Locating a given ionisation energy among films with (010) faces

Calculations with r2SCAN in VASP 6.6.1 are used to find, among 10 films with (010) faces, one whose ionisation energy equals 5.72 eV within 0.08 eV. One candidate is calculated at a time. The geometries used here were obtained from an earlier relaxation with PBEsol. Earlier calculations give the following values of band gap for the candidates.

```
candidate     crystal structure    film  band gap (eV)
MgCd3S4(010)             P2_1/m   9.5 Å           0.35
Ga2AsP(010)                  Cm  11.7 Å           1.54
K2PdO2(010)                Immm   7.9 Å           0.30
TiSnO4(010)                Cmmm  13.3 Å           2.32
LiC(010)                   Immm   9.6 Å           3.30
MgSiP2(010)              Pna2_1  12.1 Å           1.93
In2SbAs(010)                 Cm  20.1 Å           0.65
PbF2(010)                  Pnma   7.7 Å           4.93
MgSiN2(010)              Pna2_1  12.9 Å           3.53
NaBiS2(010)                Fdd2   8.7 Å           1.14
```

The search draws on a tendency seen in earlier results for films with (010) faces, where those with a larger band gap mostly also have a higher ionisation energy.

The first candidate is K2PdO2(010), with an ionisation energy of 2.19 eV. Too low, so the search moves to a larger band gap. MgSiN2(010), with 3.53 eV, gives 5.71 eV. This value lies within the tolerance, which identifies the crystal sought. The search stops after two runs.